**Screening crystals of space group Fm-3m for a given Young's modulus**

Which of 11 crystals of space group Fm-3m has a Young's modulus of 77.3 GPa, within 10.0 GPa? We calculate the Young's modulus for one candidate at a time with PBE in Quantum ESPRESSO 7.5.

Each candidate's volume per atom has been calculated before, and the values are gathered here.

\begin{tabular}{lr}
\hline
candidate & volume per atom (Å³) \\
\hline
SrTi2PbO6 & 12.356 \\
Sr6SnPbO2 & 27.917 \\
Rb2WI6 & 42.580 \\
Tl2SiF6 & 18.111 \\
Na2NiF6 & 12.796 \\
Sr2TiPbO6 & 13.813 \\
Rb2WCl6 & 29.455 \\
Rb2WBr6 & 34.311 \\
Rb2CaMgF6 & 16.005 \\
K2ReBr6 & 33.531 \\
Na2TaNbO6 & 12.587 \\
\hline
\end{tabular}

Earlier results for crystals of space group Fm-3m show that those with a larger volume per atom mostly have a lower Young's modulus, which helps guide the choice here. Starting with K2ReBr6, the calculation gives 13.5 GPa. The value falls short, so we move to Rb2WCl6, with a smaller volume per atom of 29.455 Å³, and obtain 13.7 GPa. That is too low, so we turn to a crystal with a smaller volume per atom: Tl2SiF6, whose volume per atom is 18.111 Å³. It gives 13.3 GPa. Contrary to expectation, Tl2SiF6 takes us further from the target. The volume per atom is evidently not the whole story, and the search continues. With the result below the target, we try SrTi2PbO6, whose volume per atom of 12.356 Å³ is smaller. Its result is 251.8 GPa. A straight line through the last two results puts the target at a volume per atom of about 16.567 Å³. Of the remaining candidates, Rb2CaMgF6 (16.005 Å³) comes closest, and it gives 81.1 GPa. So this crystal is the one sought, found in five runs.